## Finding the right shear modulus among crystals of four elements

This section looks for a crystal among 11 crystals of four elements whose shear modulus is 88 GPa, give or take 3 GPa. Candidates are calculated one by one with SevenNet-l3i5 in SevenNet.

The table below summarizes what earlier calculations give for the formation energy of each candidate.

```
candidate    structure  formation energy (eV/atom)
AlGa3In2Sb6       P3m1                     -0.1214
K2TaNbS6        P4/mmm                     -0.9578
Al2GaBAs4           Cm                     -0.2151
Mg2Se3C2O3          C2                     -0.9446
Sr2ZrTiO6        Fm-3m                     -3.1669
HfGe2SnO8           P2                     -2.0220
Mg2ScGa3O8        R-3m                     -2.3963
NiPdPt2Ge4          Pm                     -0.4469
Cs3K2AgSb2        R-3m                     -0.4079
ZnCu2GeTe4        Aem2                     -0.1689
TaNbO4F2        P4/mmm                     -2.7642
```

Among crystals of four elements, earlier results indicate that the formation energy and the shear modulus tend to move in opposite directions. This is used to guide the choice.

Starting with K2TaNbS6, the calculation gives 32 GPa. The last result is too low, which points to a crystal with a lower formation energy. For TaNbO4F2, with -2.7642 eV/atom, we get 82 GPa. A straight line through the last two results puts the target at a formation energy of about -2.9810 eV/atom. Of the remaining candidates, Sr2ZrTiO6 (-3.1669 eV/atom) comes closest, and it gives 86 GPa. That settles it: this is the crystal the search set out to find.